The question was at which share of O replaced by N the maximum gap near the Fermi level of KLaTi2O6 (P4/mmm) reaches 1.55 eV, to within 0.09 eV. I've tried to answer it with PBEsol calculations in VASP 6.6.1. Bear in mind that the only settings available for runs are 0, 4.17, 8.33 and 16.67 %.

Starting at 0 %, I obtained 1.82 eV. The first run used a setting at one end of the range, and its result was too high. That leaves only the settings on one side, so I tried 8.33 % next, which gave 1.28 eV. Going by a straight line through the two most recent runs, the target should lie near 4.2 %. I used the nearest available setting, 4.17 %, which gave 1.39 eV. So the search ends without a match. The target, 1.55 eV, falls between the results for the neighbouring settings 0 % and 4.17 %, and neither is within the tolerance. The closest result is 1.39 eV, for 4.17 %. On a straight line between the two, the target would be met at about 2.6 %.